## Lu (bcc): adjusting volume per atom to reach a set pressure

The question was at which volume per atom the pressure of Lu (bcc) reaches 5.3 GPa, within 1.0 GPa. We answered it with LDA calculations in VASP. Runs were only possible at 13.12, 20.148, 23.088, 25.187, 26.24 and 29.847 Å³.

A first run was made at 13.12 Å³ and gave 117.9 GPa. Because a smaller volume means a higher pressure and the last result was too high, the next setting followed directly: 25.187 Å³. Its run gave 2.5 GPa. The target was bracketed by 13.12 Å³ and 25.187 Å³. We ran 23.088 Å³ next, between the two, and obtained 8.3 GPa. No setting met the target. 23.088 Å³ and 25.187 Å³ are neighbours among the available settings and their results bracket 5.3 GPa, but neither was within the tolerance. The closest was 25.187 Å³, with 2.5 GPa. A straight line between the two results reaches the target at about 24.2 Å³.